This search aims to find which of 10 crystals of three elements reaches a density of states near the Fermi level of 0.49 states/eV per atom, to within 0.02 states/eV per atom. The calculations use PBEsol in VASP, one crystal after another. The geometry of each crystal came from an earlier relaxation with PBE+D3(BJ), a method other than the one used for the values here. What is known beforehand is the mean atomic mass of each crystal, listed in the table below.

```
candidate	mean atomic mass (u)
Ge3SnC4 (P3m1)	48.08
GeSeS (P3m1)	61.22
TaSnTe4 (P3m1)	135.01
ReTeS (R3m)	115.29
VSnTe4 (P3m1)	113.34
RhAsI (P3m1)	101.58
ReMoS4 (P-6m2)	68.40
TiSeS (P3m1)	52.97
NbSnTe4 (P3m1)	120.34
Ge3PbC4 (P3m1)	59.14
```

In earlier calculations on crystals of three elements, a higher mean atomic mass has mostly been accompanied by a higher density of states near the Fermi level, which gives the search a sensible direction. The calculation begins with TaSnTe4 and returns 0.78 states/eV per atom. The value lies above the target. A lower mean atomic mass is needed, and RhAsI, with 101.58 u, gives 0.49 states/eV per atom. With that, the target of 0.49 states/eV per atom is met within the tolerance, and the search has found its crystal after two runs.